Tuning the maximum zone-centre phonon frequency without LO shift of ZnH6C2 (P2_1/c) by pressure

The target is a maximum zone-centre phonon frequency without LO shift of 3144.52 cm⁻¹ for ZnH6C2 (P2_1/c), within 4.00 cm⁻¹. We calculate with HSE06+D3 in VASP to locate the pressure that gives it. Runs are available at 0, 2, 4 and 8 GPa and at no other setting.

The search begins at 0 GPa, which gives 3122.61 cm⁻¹.

Because the first run sits at an extreme setting and falls short of the target, every remaining candidate lies on one side of it. The next run uses 4 GPa and yields 3167.52 cm⁻¹.

A straight line through the last two runs reaches the target at about 2.0 GPa. The nearest available setting, 2 GPa, gives 3146.35 cm⁻¹.

This is within the tolerance, so the search ends.

The table that follows summarizes the runs above, ordered as we make them.

| pressure (GPa) | max. phonon at Γ, no LO shift (cm⁻¹) |
|---|---|
| 0 | 3122.61 |
| 4 | 3167.52 |
| 2 | 3146.35 |